For CoNi3B2 (Fmm2), the biaxial strain in the (001) plane is varied until the density reaches 8.181 g/cm³ within 0.010 g/cm³. Each run is a SevenNet-l3i5 calculation in SevenNet. At present, the runs are limited to -0.75, 0, +0.75 and +1.5 %.

The search opens with a run at 0 %, which gives 8.142 g/cm³.

It is known that stretching a crystal usually lowers its density. With the current value too low, the next setting is -0.75 %, and it gives 8.216 g/cm³. Neither -0.75 % nor 0 % gives a result within the tolerance, even though these neighbouring settings enclose the target of 8.181 g/cm³. The better of the two is -0.75 %, at 8.216 g/cm³. A linear estimate between them puts the target at about -0.40 %.